I need the pressure at which Ge8Te3Se2S3 (C2/m) has a density of 5.65 g/cm³, with a tolerance of 0.03 g/cm³. To find it I ran SevenNet-l3i5 calculations in SevenNet at several settings. Only the following settings can be run: 0, 1.5, 3, 4.5 and 6 GPa.

Starting point: 1.5 GPa, with a result of 5.56 g/cm³.
It is known that pressure raises the density. The value I have is too low, so I stepped to 4.5 GPa on the appropriate side and obtained 5.88 g/cm³.
The straight line through the last two results meets the target at about 2.3 GPa. At 3 GPa, the closest setting, the result is 5.73 g/cm³.
Conclusion: no available setting gives 5.65 g/cm³ within tolerance. The results for 1.5 GPa and 3 GPa, which sit next to each other, fall on either side of it. 3 GPa comes closest with 5.73 g/cm³. Interpolating linearly between the two, I expect the target at about 2.3 GPa.